The minimum direct gap of 11 crystals of four elements is calculated one candidate at a time, with PBEsol in VASP 6.6.1, until one reaches 0.896 eV within 0.090 eV. Values of the volume per atom, taken from earlier calculations, are listed for all candidates.

<table>
<tr><th>candidate</th><th>volume per atom (Å³)</th></tr>
<tr><td>ScInCu2S4 (P222_1)</td><td>20.534</td></tr>
<tr><td>Si4GePbN8 (F-43m)</td><td>9.581</td></tr>
<tr><td>Al4B2As5P (Cm)</td><td>19.102</td></tr>
<tr><td>Ba2ScNbO6 (Pmm2)</td><td>13.974</td></tr>
<tr><td>Na2CdSiO4 (C222_1)</td><td>14.236</td></tr>
<tr><td>BaZrPb2O7 (Imma)</td><td>14.498</td></tr>
<tr><td>Sc2Al3InN6 (P31m)</td><td>12.489</td></tr>
<tr><td>KNa2BN2 (I4/mmm)</td><td>15.141</td></tr>
<tr><td>YScAlN3 (P3m1)</td><td>11.247</td></tr>
<tr><td>Zr2SiGeO8 (Pmmm)</td><td>10.898</td></tr>
<tr><td>Cd6TeSe3S2 (Pm)</td><td>27.948</td></tr>
</table>

Within crystals of four elements, earlier results show volume per atom and minimum direct gap mostly moving in opposite directions, a larger volume per atom with a smaller minimum direct gap. This guides the search. Cd6TeSe3S2 is calculated first and gives 0.313 eV. The value falls short of the target, so the next candidate has a smaller volume per atom. ScInCu2S4, at 20.534 Å³, gives 0.922 eV. That is close enough to the target, and this crystal is the one looked for.